Searching among crystals that contain manganese for a prescribed Fermi velocity

Which of 11 crystals that contain manganese attains a Fermi velocity of 4.037 ×10⁵ m/s, within a tolerance of 0.100 ×10⁵ m/s? Candidates are calculated in turn, at the revTPSS level in VASP. For each candidate the mean nearest-neighbour distance has been computed before, and the results are set out here.

\begin{tabular}{lrr}
\hline
candidate & structure & mean nearest-neighbour distance (Å) \\
\hline
MnZnTeSe & P3m1 & 2.72 \\
MnFe & CsCl type & 2.41 \\
MnPd & CsCl type & 2.67 \\
MnPt3 & Cu3Au type & 2.74 \\
MnCoS & half-Heusler & 2.33 \\
MnFeNiPt & P4mm & 2.53 \\
MnAg3 & Cu3Au type & 2.85 \\
MnFeNiPd & P4mm & 2.52 \\
MnPt & CsCl type & 2.67 \\
MnBi & NiAs type & 2.83 \\
MnAl & CsCl type & 2.53 \\
\hline
\end{tabular}

For crystals that contain manganese, previous results indicate that the Fermi velocity tends to be higher when the mean nearest-neighbour distance is larger. This tendency informs which candidate is tried.

First in line is MnFeNiPd, with a calculated Fermi velocity of 3.842 ×10⁵ m/s. The next candidate, MnFeNiPt, has a larger mean nearest-neighbour distance, namely 2.53 Å, since the last result was too low. Its value is 4.056 ×10⁵ m/s. After two runs, MnFeNiPt is found to meet the target of 4.037 ×10⁵ m/s, with 4.056 ×10⁵ m/s.